Finding the share of Cd replaced by Zn that gives Cd8TeSe3S4 (Pm) the wanted bulk modulus

Calculations with PET-OMAD-S in UPET were used to determine the share of Cd replaced by Zn for which Cd8TeSe3S4 (Pm) reaches a bulk modulus of 63.89 GPa, within 0.60 GPa. The available runs are restricted to 12.5, 50, 87.5 and 100 %, and intermediate settings were not computed.

The first run, at 50 %, gives 58.97 GPa. As the result is too low and the direction is not yet known, a second run at 12.5 % followed, giving 54.94 GPa. A straight line through the last two runs reaches the target at about 96 %. The nearest available setting is 100 %, which gives 65.95 GPa. By a linear estimate from the last two results the target lies near 84 %, so the next run was at 87.5 %, the closest available, giving 63.76 GPa. That is close enough to the target, 63.89 GPa, and the search stops here after four runs.